We look among 9 crystals that contain magnesium for one with a transverse speed of sound of 2.241 km/s, within 0.100 km/s. The candidates are calculated one after the other with PET-MAD-S 1.6+D3(BJ), using UPET.

The mean atomic mass is already known for every candidate and is listed in the table below.

| candidate | structure | mean atomic mass (u) |
|---|---|---|
| Mg2TeS | P3m1 | 52.07 |
| MgZnCd4Te6 | Cm | 108.74 |
| Mg4TeSeS2 | Pm | 45.99 |
| MgSnO3 | R-3 | 38.20 |
| Mg2HgTe2Se | Imm2 | 97.23 |
| MgGeO3 | R-3 | 28.99 |
| MgCd7Te2Se2S4 | Pm | 84.53 |
| Mg3CdSeS3 | P3m1 | 45.06 |
| MgGeN2 | P3m1 | 31.24 |

The choice is guided by earlier results for crystals that contain magnesium, in which those with a higher mean atomic mass mostly have a lower transverse speed of sound. The first candidate is Mg4TeSeS2, whose transverse speed of sound comes out as 2.423 km/s. The result is above the target. We therefore move to a higher mean atomic mass and take Mg2TeS (52.07 u), which gives 2.387 km/s. Assuming a straight line through the last two results gives an estimated mean atomic mass of 76.73 u. Of the candidates still open, MgCd7Te2Se2S4, with 84.53 u, is closest. It gives 1.728 km/s. The search ends here without a match. Judging by the results so far and the rule that guided the search, the crystal sought should have a mean atomic mass between 52.07 u and 84.53 u, yet none of the candidates still untried falls in that range. The closest result was that of Mg2TeS, at 2.387 km/s.